I want to know at which biaxial strain in the (0001) plane the in-plane stress of HfAl2 (P6_3/mmc) reaches 3.2 GPa, within 0.4 GPa. I answer this with PBE calculations in CP2K 2026.2. The available runs cover -1.6, -0.8, +0.8 and +1.6 % and nothing in between.

I start at +1.6 % and get 4.0 GPa.

With the value too high, I used what is known from physics: more stretching needs more tensile stress. That pointed me to -0.8 %, and the run gave -2.3 GPa.

The runs at -0.8 % and +1.6 % bracket the target. Next is +0.8 %, between the two: 2.1 GPa.

This search has no successful setting. Between the neighbouring settings +0.8 % and +1.6 % the result passes the target of 3.2 GPa, but neither run lands within the tolerance. I record +1.6 %, at 4.0 GPa, as the closest. A straight line between the two results crosses the target at about +1.26 %.